Problem: which of 9 single layers that contain selenium has an electron affinity of 4.581 eV, within 0.050 eV? The electron affinity is calculated with SCAN in VASP 6.6.1, one candidate at a time. The table gives the mean nearest-neighbour distance of the candidates, taken from earlier calculations.

```
candidate     mean nearest-neighbour distance (Å)
PtSnSe4                                     2.536
MoSe2                                       2.525
Sc2Te2Se                                    2.792
ZrHfSe4                                     2.667
Bi2Se3                                      2.902
Bi2Sb2Te4SeS                                2.964
BiSbTe2Se                                   2.992
W3Se4S2                                     2.450
WSe2                                        2.524
```

In earlier results for single layers that contain selenium, the mean nearest-neighbour distance and the electron affinity mostly rise together: a larger mean nearest-neighbour distance, a larger electron affinity. This trend guides the search among the candidates. MoSe2 is calculated first and gives 3.971 eV. Since the value is below the target, we move to a larger mean nearest-neighbour distance and take Sc2Te2Se, whose mean nearest-neighbour distance is 2.792 Å. The result is 4.603 eV. The result is within the tolerance, so this is the crystal that was looked for.